## Finding a crystal with a given ionisation energy among films that contain tellurium

Question: which of 13 films that contain tellurium has an ionisation energy of 5.28 eV, within 0.06 eV? The ionisation energy is calculated for one candidate at a time with HSE06 in VASP. The crystal structures were relaxed beforehand with r2SCAN. Candidates and their band gap from prior calculations:

\begin{tabular}{lrrr}
\hline
candidate & crystal structure & film & band gap (eV) \\
\hline
GeSnSb2Te5(010) & Cm & 12.4 Å & 0.876 \\
Sn3TeSeS(11-20) & P3m1 & 4.2 Å & 1.655 \\
Cd2TeSe(100) & P4/nmm & 8.3 Å & 1.719 \\
Cd2TeS(11-20) & R3m & 4.4 Å & 2.931 \\
HgTe(110) & zinc blende & 11.5 Å & 0.963 \\
Mg2TeSe(11-20) & – & 8 Å, Te at the surface & 3.559 \\
Cd2HgTe2Se(11-20) & P3m1 & 6.8 Å & 1.817 \\
MgHg2Te2S(11-20) & P3m1 & 8.9 Å & 1.849 \\
Zn5TeS4(100) & I-4m2 & 5.9 Å & 2.290 \\
SnPb2Te2Se(100) & Imm2 & 8.9 Å & 1.027 \\
Zn2CdHg3Te6(010) & Cm & 20.1 Å & 1.288 \\
ZnCd4Te4Se(11-20) & R3m & 4.5 Å & 2.779 \\
CdHgTeS(11-20) & P3m1 & 4.4 Å & 2.658 \\
\hline
\end{tabular}

Among films that contain tellurium, those with a larger band gap have mostly had a higher ionisation energy in earlier results. The choice follows this trend.

The first candidate, Mg2TeSe(11-20), gives 6.63 eV. A smaller band gap should lower the result. Candidate Sn3TeSeS(11-20) (1.655 eV) gives 5.09 eV. A straight line through the last two results puts the target at a band gap of about 1.890 eV. Nearest among those left: MgHg2Te2S(11-20) (1.849 eV), giving 5.90 eV. The last two results, joined by a straight line, place the target near a band gap of 1.701 eV. Of the remaining candidates, Cd2TeSe(100) (1.719 eV) is closest. Result 5.34 eV. This crystal meets the target within tolerance, found after four runs. End of search.